Question for this entry: which of the 12 crystals of three elements reaches a maximum zone-centre phonon frequency without LO shift of 255.8 cm⁻¹ (within 20.0 cm⁻¹)? Each candidate gets its own MACE-MPA-0+D3(BJ) calculation in MACE 0.3.16. Known beforehand for all candidates: the mean atomic mass, as follows.

```
candidate,mean atomic mass (u)
Ba2SI2 (Ibam),112
ScAlSe3 (P3m1),62
Ga2TeSe (P-3m1),87
In6SbAs5 (P3m1),99
Ga2TeS (P-6m2),75
LiBiCl4 (C2/m),60
LiCoO2 (R-3m),24
In5As3P2 (R3m),86
TaNbP2 (Imm2),84
Zr5SiN8 (R-3m),43
Lu2MgO4 (I4/mmm),63
ScInO3 (Pmn2_1),42
```

I go by a trend among crystals of three elements: a higher mean atomic mass usually comes with a lower maximum zone-centre phonon frequency without LO shift.

First run: In6SbAs5, with a maximum zone-centre phonon frequency without LO shift of 221.0 cm⁻¹. Below target. Next candidate: Ga2TeSe, mean atomic mass 87 u, which is lower. It gives 271.9 cm⁻¹. Close enough to 255.8 cm⁻¹. This is the one.